Searching crystals that contain aluminium for a specified band gap

This search looks for a crystal with a band gap of 10.21 eV, within 0.30 eV, among 16 crystals that contain aluminium. Each candidate is calculated separately with HSE06 as implemented in VASP. The calculations used structures previously relaxed with PBEsol. The candidates and their known mean atomic mass are listed below.

\begin{tabular}{lrr}
\hline
candidate & structure & mean atomic mass (u) \\
\hline
AlGa7As6P2 & R3 & 64.16 \\
AlTlAsP & P3m1 & 84.31 \\
ScAlCO & P6\_3mc & 24.99 \\
Al3AsP2 & Imm2 & 36.30 \\
AlCuSe2 & I-42d & 62.12 \\
Al4GaAs5 & I-4 & 55.23 \\
SrHfAl2O6 & R32 & 41.61 \\
Al3BiO6 & R3 & 38.59 \\
Al2GaP3 & P3m1 & 36.10 \\
Al2SbP3 & P3m1 & 44.77 \\
LuScAl2O6 & P-6m2 & 36.99 \\
Al4Bi3Sb & I4mm & 107.08 \\
Sc2Al2GaInN6 & P4mm & 34.37 \\
AlF3 & R-3c & 20.99 \\
CsAlSiO4 & C2 & 36.00 \\
AlCuW2O8 & P2 & 48.85 \\
\hline
\end{tabular}

Earlier results show that for crystals that contain aluminium the band gap is mostly smaller when the mean atomic mass is higher. The choice of candidates follows this trend.

1. The first calculation, for AlCuSe2, gives 2.27 eV.
2. The result is too low. The next candidate therefore has a lower mean atomic mass: AlF3, at 20.99 u, which gives 10.31 eV.

The target of 10.21 eV is met by AlF3, which gives 10.31 eV.